**Finding the pressure that gives TiSnS4 (Imma) a target lattice parameter c**

We look for the pressure at which TiSnS4 (Imma) has a lattice parameter c of 10.0467 Å, within 0.0200 Å, using PBEsol calculations in GPAW 26.7.0. Calculations are available only at the following settings: 0, 1, 2, 3 and 4 GPa.

Starting at 3 GPa, the run gives 9.9112 Å. So far the result is too low. It is known that pressure usually shortens the lattice parameters. The search therefore continues with 2 GPa and obtains 9.9791 Å. A straight line through the last two runs reaches the target at about 1.0 GPa. The nearest available setting is 1 GPa, which gives 10.0596 Å. That falls within the tolerance, which ends the search. It took three runs in total.